Choosing the biaxial strain in the (10-10) plane for a target minimum direct gap in TiSi3O8 (P3m1)

For TiSi3O8 (P3m1), we search for the biaxial strain in the (10-10) plane that gives a minimum direct gap of 3.83 eV, with a tolerance of 0.03 eV. The calculations use PBEsol in Quantum ESPRESSO. Calculations are limited to this set: 0, +1.5, +3 and +4.5 %.

The first run, at 0 %, gives 4.41 eV.

The first run used the setting at one end of the range, and its result was already too high. That leaves only the settings on one side, so the next run uses +1.5 %, which gives 4.25 eV.

A linear estimate from the last two runs points to about +5.4 %. We take +4.5 %, the closest available setting, and get 3.85 eV.

This value is close enough to the target, and we stop after three runs.